The aim was to find which of 9 crystals of space group Pnma had a band gap of 5.60 eV, within 0.20 eV. The band gap was calculated with PBE0@PBE in GPAW for one candidate at a time. The crystal structures had been relaxed beforehand with PBE. For all candidates, the mean atomic mass was available beforehand. The values are listed below.

| candidate | mean atomic mass (u) |
|---|---|
| BaI2 | 130.4 |
| Na2Te | 57.9 |
| BaF2 | 58.4 |
| SrI2 | 113.8 |
| CsPbBr3 | 116.0 |
| SrF2 | 41.9 |
| CaF2 | 26.0 |
| Li2HClO | 13.3 |
| GeF2 | 36.9 |

Earlier work on crystals of space group Pnma had shown a general tendency for a higher mean atomic mass to accompany a smaller band gap, and the search followed this tendency.

The search began with CaF2, which gave a band gap of 10.43 eV. Being too high, the result led to the choice of CsPbBr3, a crystal with a higher mean atomic mass of 116.0 u, which yielded 4.45 eV. To raise the result, a candidate with a lower mean atomic mass was selected, namely SrI2 (113.8 u). It gave 5.48 eV. With this result the search was complete, as the crystal met the target.